**A search among films that contain zinc for a chosen band gap**

Among 13 films that contain zinc, which one has a band gap of 2.2 eV to within 0.2 eV? We calculate the band gap with PBEsol in Quantum ESPRESSO, taking one candidate at a time.

The table below lists the mean nearest-neighbour distance of each candidate, as known from earlier calculations.

```
candidate          crystal structure                    film  mean nearest-neighbour distance (Å)
InGaZnO4(11-20)                  R3m                   8.3 Å                                1.944
ZnCd3Se4(010)                     Cm                   6.3 Å                                2.505
Mg2ZnCdO4(110)                  P4mm                  11.0 Å                                2.097
ZnS(11-20)                       R3m                   5.7 Å                                2.262
CaZnF4(010)                     Cmmm                   7.1 Å                                2.055
Zn2GeO4(110)                   I-42d                  12.6 Å                                1.813
NaZnF3(001)                     Pnma                  10.8 Å                                2.052
LiZn2CdPt4(110)                    –  8 Å, Li at the surface                                2.600
ZnRu2Ge(110)                  P4/mmm                   8.4 Å                                2.531
Zn2NCl(010)                   Pna2_1                   3.6 Å                                1.929
Zn3Hg2SeS4(11-20)                R3m                   7.9 Å                                2.328
Zn3Cd2SeS4(11-20)                R3m                   4.0 Å                                2.319
MgZn2P2(11-20)                 P-3m1                   7.8 Å                                2.424
```

For films that contain zinc, earlier results indicate that the band gap is mostly smaller where the mean nearest-neighbour distance is larger. The choice of candidates follows this trend.

The search opens with CaZnF4(010), which gives 4.8 eV. We are above the target, so a crystal with a larger mean nearest-neighbour distance comes next. For ZnRu2Ge(110), with 2.531 Å, the value is 0.0 eV. A straight line through the last two results puts the target at a mean nearest-neighbour distance of about 2.313 Å. Of the candidates left, Zn3Cd2SeS4(11-20) comes nearest, at 2.319 Å, and it gives 2.3 eV. This crystal therefore meets the target of 2.2 eV within the tolerance, and the search ends after three runs.